The question is which of 17 crystals that contain tellurium has an effective electron mass of 0.366 mₑ, within 0.040 mₑ. The effective electron mass is calculated with SCAN in VASP 6.6.1, one candidate at a time.

Here are the band gaps of the candidates, taken from calculations done before:

| candidate | structure | band gap (eV) |
|---|---|---|
| Cd4Te3Se | P3m1 | 0.7 |
| Sr4TeS3 | Pm-3m | 2.6 |
| Mg4Te3Se | P3m1 | 2.6 |
| TaAu3Te2S2 | Cmm2 | 0.8 |
| Na2TeO3 | P-3 | 3.5 |
| NaMgCuTe2 | P-4m2 | 1.4 |
| GaInHgTe4 | I-4 | 0.7 |
| NaCdCuTe2 | P-4m2 | 0.6 |
| KPTeH2O3 | Cm | 3.4 |
| NaAlTe2 | I4/mcm | 1.7 |
| BaNa2SiTe4 | I-42m | 1.4 |
| Al2CuAgTe4 | I-42m | 0.9 |
| KNa3Te2 | P-4m2 | 2.5 |
| KNa3Te2O6 | P-3 | 3.8 |
| CsAu3Te2 | P-3m1 | 2.2 |
| In6TeO12 | R-3 | 1.8 |
| Mg2BeCd2HgTe6 | Pm | 1.4 |

Among crystals that contain tellurium, a larger band gap has mostly gone together with a larger effective electron mass in earlier results, and we can use that to pick candidates.

For Al2CuAgTe4, the first one tried, the effective electron mass is 0.121 mₑ.

That is too low, so the next candidate should have a larger band gap: NaAlTe2, with 1.7 eV. It gives 0.307 mₑ.

Drawing a straight line through the last two points, the target sits near a band gap of 2.0 eV. The closest remaining crystal is In6TeO12, at 1.8 eV, which gives 0.202 mₑ.

So In6TeO12 didn't follow the trend. Its result is further off, and the band gap is evidently not all that counts. We are below the target, so I chose CsAu3Te2, which has a larger band gap (2.2 eV). The calculation gives 0.291 mₑ.

The linear estimate through the last two runs is a band gap near 2.5 eV. The best match left is KNa3Te2, with 2.5 eV, giving 0.254 mₑ.

That goes against the rule of thumb: KNa3Te2 is further from the target, so the band gap alone doesn't decide it. To bring the value up, the next candidate needs a larger band gap. That is Sr4TeS3, with 2.6 eV, which gives 0.394 mₑ.

So this crystal is the one, found after six runs.